Question: at what biaxial strain in the (001) plane does the mean nearest-neighbour distance of Ni2Ir2SiGe3 (Pm) reach 2.3836 Å, within 0.0007 Å? I answered this with PET-OMAD-S calculations in UPET. Only 0, +1, +2 and +3 % can be run, and nothing in between.

A first run at 0 % yields 2.3748 Å. The last value is too low, and stretching a crystal usually moves its atoms apart. The next setting is therefore +1 %, with a result of 2.3788 Å. Fitting a line through the last two results puts the target near +2.2 %. I ran the nearest setting, +2 %: 2.3835 Å. This meets the target within the tolerance. Total: three runs.